Our task is to find, among 11 crystals of space group R3m, a crystal with a band gap of 0.49 eV, within 0.07 eV. Each candidate gets its own PBEsol calculation in the unnamed code.

From earlier calculations we already have the shortest interatomic distance of each candidate, and we put them in a table.

<table>
<tr><th>candidate</th><th>shortest distance (Å)</th></tr>
<tr><td>MgInGaO4</td><td>1.93</td></tr>
<tr><td>CsGeCl3</td><td>2.42</td></tr>
<tr><td>CrAgS2</td><td>2.35</td></tr>
<tr><td>Zn3InGaO6</td><td>1.90</td></tr>
<tr><td>ZnS</td><td>2.32</td></tr>
<tr><td>InGaZnO4</td><td>1.91</td></tr>
<tr><td>BaTiO3</td><td>1.88</td></tr>
<tr><td>Zn3In2O6</td><td>1.93</td></tr>
<tr><td>Be3N2</td><td>1.65</td></tr>
<tr><td>GeTe</td><td>2.83</td></tr>
<tr><td>AlZnInO4</td><td>1.88</td></tr>
</table>

We lean on a trend from earlier results. In crystals of space group R3m, the ones with a larger shortest interatomic distance mostly show a smaller band gap, and that tells us where to look.

We try BaTiO3 first and find 2.32 eV. Since we're above the target, we try CsGeCl3, with its larger shortest interatomic distance of 2.42 Å. It gives 1.33 eV. Too high. We move to a larger shortest interatomic distance and take GeTe, whose shortest interatomic distance is 2.83 Å. It gives 0.51 eV. Here we find it: this is the crystal we are after.